**Search over strain along [100] under uniaxial stress for a target density of TiTaC2 (P4/mmm)**

The question is which strain along [100] under uniaxial stress brings the density of TiTaC2 (P4/mmm) to 10.067 g/cm³ within 0.009 g/cm³. It is answered by runs with PBEsol in CP2K. The available settings are limited to -1, 0, +1 and +2 %.

At +1 %, the first calculation gives 10.016 g/cm³. So far the value is too low. It is known that stretching a crystal usually lowers its density. This points to 0 % as the next setting. The result is 10.073 g/cm³. This meets the target of 10.067 g/cm³. The search took two runs. For exactly 10.067 g/cm³, interpolation between the runs gives about +0.11 %.